Among 16 crystals of space group Pm-3m, a crystal with a density of 2.11 g/cm³, within 0.20 g/cm³, was sought. Candidates were calculated one after another with LDA in Quantum ESPRESSO 7.5.

The known values of mean atomic mass for the candidates were:

```
candidate  mean atomic mass (u)
SrSn3Te4                  119.3
TiV3N4                     32.1
Li4H3I                     19.7
Al4AsP3                    34.5
Al8Pt5Ru3                  93.4
BaCd3F8                    52.2
La4Te3S                   121.3
Y3InC                      78.7
Y4AsP3                     65.4
LaAl6                      43.0
GaAl3N4                    25.8
Ti4CN3                     30.7
Ba3MgO4                    62.5
Ga4C                       58.2
Ca4SeO3                    35.9
Sn3PbTe4                  134.2
```

For crystals of space group Pm-3m, earlier results showed that the density was mostly higher where the mean atomic mass was higher. The search made use of this. The first candidate, BaCd3F8, gave a density of 6.23 g/cm³. The value lay above the target. Li4H3I, with a lower mean atomic mass of 19.7 u, was calculated next and gave 2.20 g/cm³. This crystal was the one sought, and no further candidates were examined.